The aim was to find which of 10 crystals of space group P-6m2 that contain arsenic had a bulk modulus of 189.8 GPa, within 7.0 GPa. The bulk modulus was calculated with PET-OMAD-S in UPET for one candidate at a time.

For each candidate, the formation energy obtained in earlier calculations is listed in the table that follows.

| candidate | formation energy (eV/atom) |
|---|---|
| V4AsPC2 | −0.717 |
| LaSb2As3 | −0.344 |
| CsSr2AsI2 | −1.450 |
| BaAgAs | −0.749 |
| K2Be2BiAs | −0.182 |
| BaPdAs | −0.910 |
| RbSr2AsI2 | −1.440 |
| KSr2AsI2 | −1.443 |
| GaIr2As | −0.169 |
| BaNaAs | −0.718 |

In earlier results for crystals of space group P-6m2 that contain arsenic, crystals whose formation energy was higher mostly also had a higher bulk modulus. Candidates were chosen with this in mind.

Starting with RbSr2AsI2, the calculation gave 21.2 GPa.

To raise the result, a candidate with a higher formation energy was selected, namely K2Be2BiAs (−0.182 eV/atom). It gave 33.1 GPa.

The value lay below the target, so the search moved to a higher formation energy. For GaIr2As, with −0.169 eV/atom, the calculation gave 193.1 GPa.

The crystal was therefore the one sought, and the search concluded.